Task for AlCu (WC type): tune the biaxial strain in the (0001) plane until the volume per atom hits 13.15 Å³, within 0.02 Å³. All runs use LDA in VASP. The setup allows runs at 0, +0.8, +1.6 and +2.4 % and at no other settings.

At 0 % the calculation returns 12.88 Å³.

The value so far is too low. Since stretching a crystal usually gives it more volume, the next run moves to +1.6 %, which gives 13.15 Å³. This is within the tolerance, so the search stops here.